Question: at which biaxial strain in the (0001) plane does the minimum direct gap of MgZnSiGeO6 (R3) come to 3.67 eV, within 0.04 eV? I answer it with PBE calculations in GPAW. I have no settings other than -3, -1.5, 0, +1.5 and +3 % to work with.

I start at +3 %. It gives 2.99 eV. I started at one end of the available settings and the value was too low. Every remaining setting lies on one side. With +1.5 % the value is 3.24 eV. The last two points, joined by a straight line, put the target near -1.1 %. Closest available: -1.5 %. It gives 3.67 eV. This is close enough to 3.67 eV. The search ends after three runs.